This section searches for the pressure at which Zn2CdHg3O6 (P3m1) has a density of 9.500 g/cm³, within 0.050 g/cm³. The runs use r2SCAN in GPAW. The data set covers 0, 3, 6, 9 and 12 GPa and no intermediate settings.

The first run, at 0 GPa, gives 8.563 g/cm³. So far the result is too low, and pressure raises the density. This points to 3 GPa as the next setting. It gives 8.828 g/cm³. A straight line through the last two runs reaches the target at about 10.6 GPa. The nearest available setting is 12 GPa, which gives 9.532 g/cm³. Since this lies within the tolerance of the target, no further runs are needed.

Below is a record of each run described so far, listed in the order in which it was carried out.

| pressure (GPa) | density (g/cm³) |
|---|---|
| 0 | 8.563 |
| 3 | 8.828 |
| 12 | 9.532 |